Goal: among 10 crystals of space group Cm, one with a band gap of 1.80 eV, within 0.07 eV. The band gap is calculated per candidate with GFN1-xTB in tblite 0.8.0. The geometries used here come from earlier relaxations with PBE+D3(BJ).

The following table gives the known mean atomic mass for each candidate.

```
candidate   mean atomic mass (u)
WMo3Se3S5                     72
W2MoSeS5                      78
W4SeS7                        87
ReMo3Se3S5                    73
GaB3P2N2                      24
WMoSe3S                       91
ReW2MoS8                      76
Mo4TeSe4S3                    77
W4Se7S                       110
W3MoSe2S6                     83
```

Among crystals of space group Cm, a higher mean atomic mass has mostly gone with a larger band gap in earlier results. The search uses this to choose candidates.

Starting with GaB3P2N2, we get 0.00 eV. We need a higher value and therefore a higher mean atomic mass. The next candidate, WMo3Se3S5 (72 u), yields 1.57 eV. The last two results, joined by a straight line, point to a mean atomic mass near 79 u. Running W2MoSeS5, whose mean atomic mass of 78 u is the nearest among those left, gives 1.86 eV. The result matches the target of 1.80 eV, so this is the crystal sought. The search ends after three runs.